Reaching a chosen strain normal to the plane in Co5Cu3 (P-6m2) by adjusting the biaxial strain in the (0001) plane

The target is a strain normal to the plane of 0.6 % (within 0.2 %) for Co5Cu3 (P-6m2). Calculations with EAM in LAMMPS 22 Jul 2025 locate the required biaxial strain in the (0001) plane. Within this study, simulations are restricted to -2.4, -1.2, +1.2 and +2.4 %.

At +1.2 %, the initial calculation yields −0.8 %. Physical reasoning sets the next step: a crystal that is stretched in a plane usually gets thinner across it. As the value is too low, the search continues at −1.2 % and obtains 0.7 %.

Agreement with the target of 0.6 % is within the tolerance, which concludes the search after two runs. Exactly 0.6 % corresponds, by interpolation, to roughly −1.04 %.